**Strain along [001] under uniaxial stress as a control on the band gap of BaSnO3 (cubic perovskite)**

I sought the strain along [001] under uniaxial stress at which the band gap of BaSnO3 (cubic perovskite) comes to 0.89 eV with a tolerance of 0.01 eV, running WC calculations in Elk at several settings. The crystal structures used here had previously been relaxed with HSE06. Calculations are available only at the following settings: -1, 0, +1 and +2 %.

The run at 0 %, with which I began, gives 0.83 eV. As the value is too low and its dependence on the setting is not yet known, I made a second run at +1 %. It gives 0.75 eV. On a linear estimate from the last two runs, the target lies at about -0.8 %. The next run was therefore at -1 %, which is as close as the settings allow, and it gives 0.89 eV. This meets the target of 0.89 eV within the tolerance, which concludes the search.

For reference, I collect every run from this section in the following table, in the order in which they were carried out.

| strain (%) | band gap (eV) |
|---|---|
| 0 | 0.83 |
| 1 | 0.75 |
| -1 | 0.89 |